## A target electronic permittivity among crystals of space group I-4m2

Which of 12 crystals of space group I-4m2 has an electronic permittivity of 3.896, within 0.200? The electronic permittivity is calculated for one candidate at a time with PBEsol in VASP.

Each candidate's band gap is already available from earlier calculations, as shown here.

| candidate | band gap (eV) |
|---|---|
| Y2VPO8 | 3.0 |
| LuYV2O8 | 2.9 |
| Lu2AsPO8 | 4.2 |
| HfCdAs2O8 | 2.8 |
| LiZnInS2 | 1.4 |
| Al2GaAsP2 | 1.4 |
| YTaO4 | 2.5 |
| Mg2CdS3 | 2.4 |
| Y2AsPO8 | 4.2 |
| HfSi2GeO8 | 1.6 |
| Sc3Ga5N8 | 2.1 |
| CaZn2O3 | 1.4 |

Earlier calculations on crystals of space group I-4m2 show band gaps and electronic permittivities mostly moving in opposite directions: a larger band gap tends to come with a lower electronic permittivity. The search relies on this. The first candidate is Mg2CdS3, with an electronic permittivity of 4.710. The value is too high. Moving to a larger band gap, we take HfCdAs2O8, whose band gap is 2.8 eV, and obtain 4.122. By a linear estimate, the target corresponds to a band gap of about 3.0 eV. The next candidate is Y2VPO8, nearest at 3.0 eV, which gives 3.845. That matches the target of 3.896, and the search among the crystals stops here.